For MnNiP2S6 (C2), at which biaxial strain in the (001) plane does the volume per atom come to 18.2 Å³ within 0.1 Å³? This is settled by rev-vdW-DF2 calculations in VASP. The set-up allows -2.4, -1.2, 0, +1.2 and +2.4 % only, so any answer has to come from one of these.

First run at +2.4 %: 19.7 Å³. Current result too high. Physically, stretching a crystal usually gives it more volume. That points towards 0 %, which returns 19.0 Å³. On a straight line through the last two results, the target would lie at about -2.7 %. The nearest setting to hand is -2.4 %. It gives 18.3 Å³. Inside the tolerance, so no further runs are needed. Three runs in all.